Finding a wanted change in volume per atom among point defects in crystals that contain oxygen

Which of 14 point defects in crystals that contain oxygen has a change in volume per atom of 1.920 %, within 0.400 %? You calculate the change in volume per atom for one candidate at a time with PET-OMat-S in UPET. The table below lists the distance to the site's neighbours of each candidate, taken from earlier calculations.

| candidate | crystal structure | defect | mean distance to neighbours (Å) |
|---|---|---|---|
| Mg2Zn3O5 | Cm | Ga-doped, cell of 30 atoms | 1.91 |
| Al2O3 | Pbcn | Sn-doped, cell of 40 atoms | 2.12 |
| AlPO4 | I-4 | Ge-doped, cell of 30 atoms | 1.93 |
| Y3TiO6 | P-62m | 16.7% P | 2.27 |
| Sr2HfRuO6 | I4/m | 16.7% Cl | 2.67 |
| MgZnCdO3 | P3m1 | Al-doped, cell of 24 atoms | 2.00 |
| Zr3HfO8 | Amm2 | Nb-doped, cell of 24 atoms | 2.01 |
| ZnAl2O4 | spinel | Ag-doped, cell of 56 atoms | 2.15 |
| AlGaO3 | C2/m | Pb-doped, cell of 30 atoms | 2.15 |
| BaCu3O4 | Cmmm | Ag-doped, cell of 32 atoms | 2.12 |
| Mg4ZnO5 | R-3m | Sb-doped, cell of 40 atoms | 2.33 |
| BaCu2O2 | I4_1/amd | 25% H | 1.63 |
| SiGeN2O | Cm | Al-doped, cell of 30 atoms | 1.83 |
| InOF | Fddd | Sn-doped, cell of 24 atoms | 2.12 |

We pick candidates with a simple rule that holds for point defects in crystals that contain oxygen: a larger distance to the site's neighbours usually comes with a larger change in volume per atom.

The search begins with Ag-doped BaCu3O4. The calculation yields a change in volume per atom of 1.460 %.

The value is too low. Next is Ag-doped ZnAl2O4, whose distance to the site's neighbours of 2.15 Å is larger, and the result is 1.650 %.

That matches the target of 1.920 %, and the search ends after two runs.